**Selection of crystals that contain cadmium by minimum direct gap**

PBE0 calculations in VASP 6.6.1 are used to find, among 10 crystals that contain cadmium, one with a minimum direct gap of 1.608 eV. A result within 0.050 eV counts as a match. Candidates are calculated one by one. For all candidates, the mean atomic mass is known in advance. It is listed here.

```
candidate           mean atomic mass (u)
NaAlCd2Te4 (I-42m)                 98.15
AlCd2CuTe4 (I-42m)                103.22
LiCdAgSiSe4 (I-4)                  71.40
CdS (wurtzite)                     72.23
LiAlCd2Te4 (I-42m)                 96.14
AlCd2AgTe4 (I-42m)                108.76
CdCuAgSiSe4 (I-4)                  78.47
CdTe (P6_422)                     120.00
CdAgAuSiSe4 (I-4)                  95.15
AlCd2AuTe4 (I-42m)                119.90
```

Earlier data on crystals that contain cadmium link the mean atomic mass to the minimum direct gap. A higher mean atomic mass there mostly means a smaller minimum direct gap. This directs the search. Starting with CdS gives 2.844 eV. The result is above the target. The next candidate should have a higher mean atomic mass. AlCd2AgTe4, at 108.76 u, gives 2.363 eV. Too high. CdTe is chosen next for its higher mean atomic mass of 120.00 u. The result is 1.566 eV. That is close enough to 1.608 eV. This crystal is the one looked for.